At which share of Bi replaced by Sb does the formation energy of PdPt3Bi8 (R-3) come to −0.28 eV/atom, within 0.01 eV/atom? Calculations with MACE-MPA-0, run in MACE 0.3.16, are used to answer this. No settings other than 0, 12.5, 62.5, 87.5 and 100 % are available for runs.

A first run at 87.5 % gives −0.41 eV/atom. This lies below the target. For a second point, the run at 62.5 % gives −0.36 eV/atom. A straight line through the two latest results meets the target at about 23 %. The setting 12.5 % is taken as nearest and gives −0.28 eV/atom. This result lies within the tolerance, so no further runs are needed. Total: three runs.